The aim is to identify one of 11 crystals of four elements with a formation energy of -1.447 eV/atom, accurate to 0.100 eV/atom, and PBE calculations in VASP are carried out candidate by candidate. The following table records the mean atomic mass, already known for every candidate.

| candidate | mean atomic mass (u) |
|---|---|
| Mn2GaAg4Pb (R-3m) | 102 |
| TbTl2Ni4Si4 (I-42m) | 83 |
| LiFePd2O4 (C2/m) | 42 |
| ZrHf2TiO8 (P2) | 52 |
| LuSc2BiO6 (R32) | 57 |
| Y2HfTiO7 (C2/m) | 47 |
| SiGeSn4P8 (Pm) | 59 |
| Zr3Hf3SiN7 (I4mm) | 67 |
| GaIn2SbAs2 (I-4m2) | 95 |
| Al5Sb2As2P (C2) | 56 |
| AlGaInSb3 (Imm2) | 96 |

Earlier results for crystals of four elements point to a common trend: where the mean atomic mass is higher, the formation energy is mostly higher as well. This relation guided the choice of candidates.

1. The first candidate is ZrHf2TiO8, whose formation energy comes out as -3.402 eV/atom.
2. The value lies below the target, which points to a candidate whose mean atomic mass is higher. For TbTl2Ni4Si4, with 83 u, the result is -0.267 eV/atom.
3. The linear estimate points to a mean atomic mass of about 71 u, and among the crystals still available Zr3Hf3SiN7, at 67 u, lies closest. It gives -1.419 eV/atom.

As this result meets the target within the tolerance, this crystal is the one being looked for, and the search was complete after three runs.